# Search over biaxial strain in the (001) plane for a target mean nearest-neighbour distance of ZnCu2GeSe4 (I-42m)

This search looks for the biaxial strain in the (001) plane at which ZnCu2GeSe4 (I-42m) reaches a mean nearest-neighbour distance of 2.394 Å, within 0.001 Å. I ran the calculations with PBEsol in VASP 6.6.1. Only the settings 0, +1, +2 and +3 % are open to me for calculations.

I began with a run at 0 %, which gave 2.389 Å. So far the result is too low. It is known that stretching a crystal usually moves its atoms apart. On that basis I continued with +1 %, which gave 2.394 Å. The result lies within the tolerance of the target, so no further runs are needed.